Search over biaxial strain in the (0001) plane for a target minimum direct gap in AlBN2 (R3m)

Goal: find the biaxial strain in the (0001) plane at which AlBN2 (R3m) has a minimum direct gap of 3.83 eV within 0.01 eV, using LDA calculations in SIESTA 5.4.2. At settings other than -1.5, 0, +1.5 and +3 %, no runs can be done.

A first calculation at 0 % returns 3.74 eV. One point cannot show which way raises the value, so a second run is made at +1.5 %: 3.83 eV. This falls within the tolerance, so the search for 3.83 eV ends with two runs.